# A screen of crystals that contain oxygen for a given density

This record asks which of 12 crystals that contain oxygen has a density of 5.86 g/cm³, to within 0.20 g/cm³. The density is calculated for one candidate at a time with revTPSS in VASP.

Known values of mean atomic mass for all candidates:

| candidate | mean atomic mass (u) |
|---|---|
| SrTiO3 (cubic perovskite) | 36.7 |
| ZrTi3O8 (Immm) | 30.2 |
| ZrSnPb2O6 (R3m) | 72.0 |
| KLaHf2O6 (P4/mmm) | 63.1 |
| SrSb2O6 (P-31m) | 47.5 |
| ZrO2 (I4_1/amd) | 41.1 |
| AgBiO2 (R-3m) | 87.2 |
| FeSbO3 (R3m) | 45.1 |
| WTeO6 (P4mm) | 50.9 |
| CaO (rock salt) | 28.0 |
| HfTiO4 (R-3m) | 48.4 |
| Mg2ZrTiO6 (P4/mmm) | 28.4 |

The choice was guided by earlier results for crystals that contain oxygen: where the mean atomic mass is higher, the density is mostly higher as well.

Starting with SrTiO3, the calculated density is 5.02 g/cm³. The value is below the target, so FeSbO3 is chosen for its higher mean atomic mass of 45.1 u. Its result is 5.79 g/cm³. The search ends with this crystal, whose result is within the tolerance.